The aim is a volume per atom of 13.53 Å³ for Co5Ir5Ru2 (P3m1), within 0.04 Å³. The biaxial strain in the (10-10) plane required is searched for with PET-OMat-S in UPET 0.3.1. Calculations are available for 0, +1, +2 and +3 % only.

Starting at 0 %, a value of 13.07 Å³ is obtained. The result is too low, and stretching a crystal usually gives it more volume. The next setting is therefore +1 %, for which 13.26 Å³ is obtained. A straight line through the last two runs reaches the target at about +2.4 %. The nearest available setting, +2 %, gives 13.44 Å³. The change was in the right direction but too small. A run further on, at +3 %, gives 13.63 Å³. Neither +2 % nor +3 %, adjacent among the available settings, gives a result within the tolerance, although the target of 13.53 Å³ lies between them. The closest result, 13.44 Å³, is obtained for +2 %. The target would be reached at about +2.5 % on a linear estimate.